Among 11 crystals of three elements, we are looking for one with a minimum direct gap of 5.602 eV, within 0.300 eV. We compute the minimum direct gap for one crystal after another, using QSGW in VASP 6.6.1. The crystal structures were relaxed beforehand with HSE06, and these calculations start from those structures.

To guide the choice we have the mean atomic mass for all candidates, as listed here.

| candidate | structure | mean atomic mass (u) |
|---|---|---|
| CuScO2 | R-3m | 35 |
| ScBN2 | R3m | 21 |
| MgSiP2 | I-42d | 29 |
| Ge3PbTe4 | R3m | 117 |
| CdSnO3 | R-3 | 56 |
| MgSiAs2 | I-42d | 51 |
| HfSiO4 | F-43m | 45 |
| AlBN2 | R3m | 16 |
| CdSiO3 | R-3 | 38 |
| SiGeO4 | I-4 | 27 |
| PbTiO3 | P4mm | 61 |

For crystals of three elements, earlier results suggest that a higher mean atomic mass mostly goes with a smaller minimum direct gap. That tells us which candidate to try. Our first choice is CdSnO3, and we get 3.826 eV. With the value below the target, CdSiO3 is tried next for its lower mean atomic mass of 38 u. The result is 5.604 eV. This is the crystal we were looking for, so the search ends here.